Target volume per atom: a search among crystals of space group P6_3/mmc that contain carbon

This memo tracks a search through 15 crystals of space group P6_3/mmc that contain carbon for a volume per atom of 12.97 Å³, within 0.30 Å³. Each candidate is run separately with PBE in VASP. The table gives the mean atomic mass of each candidate, which is known in advance.

```
candidate  mean atomic mass (u)
Zr2InC                     77.3
Cr4AlC3                    33.9
Hf2InC                    121.0
ScTaC2                     62.5
Nb2V2MnC3                  47.3
Be2GeC                     25.7
Ta2GaC                    110.9
Sm3Co7C2                   74.0
Ti2InC                     55.6
Nb4AlC3                    54.3
Fe6Sn3PbC                  82.8
LiAlC                      15.3
NiMo3C2                    61.8
Zr3Co3C5                   46.4
AlW4C3                     99.8
```

The choice is guided by earlier results for crystals of space group P6_3/mmc that contain carbon, where a higher mean atomic mass usually came with a larger volume per atom.

We start with Nb2V2MnC3. Its volume per atom is 11.96 Å³. Below target, so on to NiMo3C2, where the mean atomic mass is higher (61.8 u). It gives 11.87 Å³. Against the rule of thumb, NiMo3C2 ends up further from the target. Mean atomic mass is only part of the picture, so the search goes on. We fell short, so the next pick has a higher mean atomic mass. That is Sm3Co7C2, with 74.0 u, giving 13.17 Å³. So this is the one, and the search ends here.